**Locating a target density for TiAu (CsCl type) by scanning the pressure**

For TiAu (CsCl type), the pressure giving a density of 11.86 g/cm³ within 0.03 g/cm³ is sought through r2SCAN+rVV10 calculations in VASP. The accessible settings are limited to 0, 2.5, 5 and 7.5 GPa.

Starting from 7.5 GPa, the result is 12.40 g/cm³. At this stage the result is too high. It is known that pressure raises the density. The search therefore moves to 2.5 GPa, which yields 12.05 g/cm³. Following a straight line through the latest pair of runs points to roughly -0.2 GPa. The calculation at 0 GPa returns 11.86 g/cm³. Agreement with the target of 11.86 g/cm³ is within the tolerance, which concludes the search after three runs.

The table below collects every run reported here, ordered as carried out.

```
pressure (GPa)  density (g/cm³)
7.5                       12.40
2.5                       12.05
0                         11.86
```